# Finding the strain along [11-20] under uniaxial stress that gives BN (P6_3/mmc) a chosen minimum direct gap

In this example we search for a value of the strain along [11-20] under uniaxial stress. At that value, the minimum direct gap of BN (P6_3/mmc) should be 3.162 eV, give or take 0.007 eV. We use LDA in SIESTA for every run. Keep in mind that only a few settings are available. They are 0, +1, +2 and +3 %.

We begin at +2 %. The first run gives 3.099 eV. This value is too low. One run does not tell us which way to go. So we make a second run at +3 %, which gives 3.059 eV. A linear estimate from the last two runs points to about +0.4 %. We cannot use that exact value. The closest setting is 0 %, and it gives 3.177 eV. One result is above the target and one is below. They come from 0 % and +2 %. So we run at +1 %, between them, and obtain 3.141 eV. The settings 0 % and +1 % are neighbours. The target of 3.162 eV lies between their results. Neither result is within the tolerance, though. The closer one is 0 %, with 3.177 eV. A straight line between the two results reaches the target at about +0.4 %.